**GaAs (zinc blende): solving for the biaxial strain in the (110) plane at a wanted density**

For GaAs (zinc blende), I searched for the biaxial strain in the (110) plane that gives a density of 4.88 g/cm³ within 0.01 g/cm³, using PBE in VASP. Only -1.2, 0, +1.2 and +2.4 % can be run, and nothing in between.

I began at 0 % and got 5.06 g/cm³. Current result: too high. Stretching a crystal usually lowers its density, so the correction points one way, and +2.4 % is the next run. It gives 4.88 g/cm³. That is close enough to 4.88 g/cm³ to be within the tolerance, so no further runs are needed.